The task is to find the biaxial strain in its plane that brings the mean nearest-neighbour distance of Cr2GePbI2 (single layer) to 2.794 Å, within 0.001 Å. Each run is a calculation with PBE in VASP. The calculations are limited to the settings 0, +0.5, +1 and +1.5 %.

Step 1: run at 0 %. The value is 2.789 Å. Physics helps here: stretching a crystal usually moves its atoms apart. The current value is too low. So we move to +1 %. Its result is 2.798 Å. A straight line through the last two runs reaches the target at about +0.56 %. The nearest available setting is +0.5 %. It gives 2.793 Å. The tolerance is met. The search took three runs.